At what pressure does PdTe2 (CdI2 type) reach a Fermi velocity of 7.352 ×10⁵ m/s, to within 0.040 ×10⁵ m/s? Calculations with r2SCAN in VASP can settle this. For this one, runs can be done at 0, 1.5, 3 and 6 GPa and nowhere in between.

The first run, at 0 GPa, gives 6.545 ×10⁵ m/s.

Too low on the first try, and that try was already at one end of the range. So the remaining candidates all lie on one side, and the next run uses 3 GPa, giving 6.996 ×10⁵ m/s.

Drawing a straight line through the last two points puts the target near 5.4 GPa. The closest setting I can use is 6 GPa, and it gives 7.346 ×10⁵ m/s.

The result is within the tolerance around the target, which ends the search after three runs.